Finding the pressure that gives MgF2 (fluorite) its wanted minimum direct gap

The task: find the pressure that gives MgF2 (fluorite) a minimum direct gap of 10.656 eV, within 0.050 eV. We use PBE0 in the unnamed code. We use crystal structures that PBEsol relaxed beforehand. Only the settings 0, 4, 8 and 16 GPa are available for a run, and the search stays within them.

At 0 GPa, the first calculation yields 10.166 eV. The search starts at the end of the available range, but the value there is too low. As a result, every remaining candidate lies on one side, and 4 GPa comes next. It yields 10.439 eV. A linear estimate from the last two runs puts the target near 7.2 GPa. We run the nearest available setting, 8 GPa, and obtain 10.688 eV. This meets the target of 10.656 eV within the tolerance, after three runs in total.

The table below lists every run described above, in the order in which we make them.

```
pressure (GPa),minimum direct gap (eV)
0,10.166
4,10.439
8,10.688
```